## A search of films that contain nitrogen for a prescribed minimum direct gap

Calculations with LDA in SIESTA are used to find, among 9 films that contain nitrogen, one with a minimum direct gap of 0.657 eV within 0.080 eV. Each calculation treats a single candidate. Earlier calculations provide the mean nearest-neighbour distance for all candidates. These values are collected below.

| candidate | crystal structure | film | mean nearest-neighbour distance (Å) |
|---|---|---|---|
| Si3N4(0001) | P6_3/m | 5.9 Å | 1.6593 |
| ScN(11-20) | P6_3/mmc | 9.2 Å | 2.0652 |
| AlGaAsN(11-20) | P3m1 | 3.5 Å | 1.9512 |
| ZnSnN2(11-20) | R3m | 6.8 Å | 1.9645 |
| Zr3Si3N6Cl2F4(010) | – | 7 Å, Cl at the surface | 1.7997 |
| Zr3Si3Br2N6F4(010) | – | 7 Å, Br at the surface | 1.8180 |
| Sc5InN6(100) | C2/m | 6.8 Å | 2.1915 |
| InN(110) | zinc blende | 5.3 Å | 2.0855 |
| ZnSiN2(11-20) | P3m1 | 7.6 Å | 1.7555 |

Within films that contain nitrogen, those with a larger mean nearest-neighbour distance have in earlier results mostly shown a smaller minimum direct gap. The next candidate is chosen with this in mind.

The search begins with ZnSiN2(11-20). Its minimum direct gap is 1.221 eV. This is too high, so a crystal with a larger mean nearest-neighbour distance is taken next: Zr3Si3Br2N6F4(010), with a mean nearest-neighbour distance of 1.8180 Å. It gives 2.796 eV. The result for Zr3Si3Br2N6F4(010) moved away from the target, contrary to the rule of thumb, so the mean nearest-neighbour distance alone does not determine the outcome. The search continues. Being above the target, the result points to a crystal with a larger mean nearest-neighbour distance. For Sc5InN6(100), with 2.1915 Å, the calculation gives 0.672 eV. The crystal sought has thereby been found, after three runs in total.